This search covers 10 crystals of three elements. The target is a bulk modulus of 105.88 GPa, within 4.00 GPa, and each candidate gets its own LDA run in CP2K 2026.2. Here is the volume per atom of each candidate, taken from earlier calculations.

```
candidate        volume per atom (Å³)
Si5Ge2C (P-42m)                17.173
Al3Sb2P (Imm2)                 25.260
GaB3Sb4 (P-43m)                19.838
GeSn5C6 (P31m)                 14.534
GaIn3H12 (R-3m)                15.231
Hg2SeS (P3m1)                  26.425
Si3SnC2 (P321)                 14.112
Cd2HgS3 (P3m1)                 24.519
BiSbSe3 (R3m)                  26.405
Sc3InB (Pm-3m)                 19.222
```

Earlier results for crystals of three elements show that a larger volume per atom mostly goes with a lower bulk modulus. This guides the choice.

We calculate Hg2SeS first and get 60.02 GPa. Too low. Next is Sc3InB, whose volume per atom is smaller, at 19.222 Å³. The result is 87.19 GPa. From the last two results, a straight line gives about 14.267 Å³ for the volume per atom. We take Si3SnC2 (14.112 Å³) and get 143.54 GPa. Fitting a straight line to the last two results points to about 17.527 Å³ in volume per atom. Among those left, Si5Ge2C is nearest with 17.173 Å³. Its result is 108.43 GPa. The result meets the target of 105.88 GPa, so this is our crystal.